The surface energy of 10 films with (11-20) faces that contain phosphorus is calculated one candidate at a time, with PET-OMat-S+D3(BJ) in UPET 0.3.1, until one reaches 1.03 J/m² within 0.01 J/m². The table gives the mean nearest-neighbour distance of every candidate from earlier calculations.

| candidate | crystal structure | film | mean nearest-neighbour distance (Å) |
|---|---|---|---|
| GaInAsP(11-20) | R3m | 6.2 Å | 2.425 |
| AlGa2In2P5(11-20) | R3m | 6.0 Å | 2.401 |
| Al2AsP(11-20) | R3m | 11.8 Å | 2.367 |
| In3SbP2(11-20) | P3m1 | 8.7 Å | 2.595 |
| AlGa4As3P2(11-20) | R3m | 7.9 Å | 2.386 |
| Al2InP3(11-20) | P3m1 | 8.0 Å | 2.367 |
| In2AsP(11-20) | R3m | 6.4 Å | 2.574 |
| In3As2P(11-20) | P3m1 | 8.6 Å | 2.592 |
| InBSbP(11-20) | P3m1 | 7.8 Å | 2.160 |
| Hf2P2S(11-20) | P-3m1 | 5.6 Å | 2.417 |

Among films with (11-20) faces that contain phosphorus, those with a larger mean nearest-neighbour distance have mostly had a lower surface energy in earlier results, and the search uses this.

The first candidate is In2AsP(11-20), with a surface energy of 0.74 J/m².

The value lies below the target, so Al2AsP(11-20) is chosen for its smaller mean nearest-neighbour distance, 2.367 Å. It yields 1.04 J/m².

This meets the target within the tolerance, so the search ends here with this crystal.